Which of 8 crystals of space group Pmm2 has a density of 5.2 g/cm³, within 0.2 g/cm³? To answer this, the density is calculated candidate by candidate at the CHGNet 0.3.0 level using the chgnet package. Each candidate is listed below together with its mean atomic mass, which is known beforehand.

| candidate | mean atomic mass (u) |
|---|---|
| Zr11VO24 | 40 |
| Zr2HfSiO8 | 43 |
| Ga4SbAs3 | 78 |
| Ru11Mo | 101 |
| Hf11VO24 | 67 |
| Ga3AlN4 | 37 |
| Ti11VO24 | 27 |
| ZrHfPb2O6 | 78 |

Among crystals of space group Pmm2, previous calculations show that a higher mean atomic mass generally accompanies a higher density. The selection is informed by this correlation.

ZrHfPb2O6 is calculated first and gives 8.7 g/cm³. Since the result lies above the target, the next candidate should have a lower mean atomic mass. The choice is Zr2HfSiO8 (43 u), giving 6.4 g/cm³. The result is above the target, so Ga3AlN4, with a lower mean atomic mass of 37 u, is calculated next and gives 5.3 g/cm³. This crystal thus satisfies the target, and the search ends after three runs in total.